The task is to find the share of O replaced by S at which the mean nearest-neighbour distance of LiAgO (I4/mmm) reaches 1.99 Å, within 0.02 Å. Each run is a PBE calculation in the unnamed code. Only the settings 0, 25, 50, 75 and 100 % are supported for runs.

The search starts at 100 %, where the result is 2.38 Å. With the first run at an end of the range and its value too high, only one direction is left to explore. The workflow continues with 50 %: 2.10 Å.

The last two runs define a straight line that meets the target at about 30 %. The nearest possible setting, 25 %, yields 2.04 Å. From the last two runs, a linear estimate places the target at about 4 %. At 0 %, the nearest setting available, the result is 2.00 Å. The result matches the target 1.99 Å within the tolerance, so no further runs are needed.